Calculations with PBE in VASP are used to determine the biaxial strain in the (010) plane at which the density of Al8Cu3Ir (C222) comes to 5.341 g/cm³, within a tolerance of 0.020 g/cm³. Runs can be made at -3, -1.5, 0, +1.5 and +3 %, but not at values in between or beyond these.

The search opens with a run at -3 %, and the result is 5.654 g/cm³. The result up to this point is too high. It is known that stretching a crystal usually lowers its density, so the setting has to be shifted accordingly, and with 0 % the calculation gives 5.439 g/cm³.

A linear estimate from the last two runs places the target at roughly +1.4 %, so the next run is at the nearest available setting, +1.5 %. It gives 5.338 g/cm³. Since this is within the tolerance, no further runs are needed, and the search ends after three runs.

The table below lists all of the runs described above, in the order in which they were made.

```json
[
  {"strain (%)": -3, "density (g/cm³)": 5.654},
  {"strain (%)": 0, "density (g/cm³)": 5.439},
  {"strain (%)": 1.5, "density (g/cm³)": 5.338}
]
```